The aim here is to find the shear strain between [11-20] and [1-100] at which BN (wurtzite) attains a band gap of 6.675 eV, to within 0.005 eV. The answer comes from calculations with HLE17, run in VASP. All structures entered the calculations already relaxed, the relaxation having been done with HSE06. Within this study, a crystal can be computed at 0, +0.75, +1.5 and +2.25 % only.

A first calculation at 0 % yields 6.692 eV.

Since the first run already used an extreme setting and its result came out too high, there was no choice about the direction of the next step. That step was +1.5 %, with a result of 6.635 eV.

A linear estimate from the two most recent results points to roughly +0.45 %. The closest setting that can be used is +0.75 %, and it yields 6.665 eV.

None of the available settings reproduces 6.675 eV within the tolerance. The two adjacent settings 0 % and +0.75 % give results on either side of it. The closest is +0.75 %, at 6.665 eV, while a straight line drawn between the two results crosses the target at approximately +0.47 %.